## BaCl2 (Pnma): setting minimum direct gap by biaxial strain in the (100) plane

BaCl2 (Pnma): the biaxial strain in the (100) plane that gives a minimum direct gap of 5.46 eV within 0.01 eV is sought. Each run uses rSCAN in GPAW. These calculations start from structures relaxed with PBEsol. The grid of settings is fixed at -2.25, -1.5, -0.75 and 0 %, so every run has to use one of these.

Starting at 0 %: 5.50 eV. Too high on the first run, which already used an extreme setting. The search can only continue on the opposite side. -1.5 % gives 5.39 eV. The last two runs put the target at about -0.55 % on a straight line. The closest setting, -0.75 %, gives 5.45 eV. The target is met within tolerance after three runs. No further runs.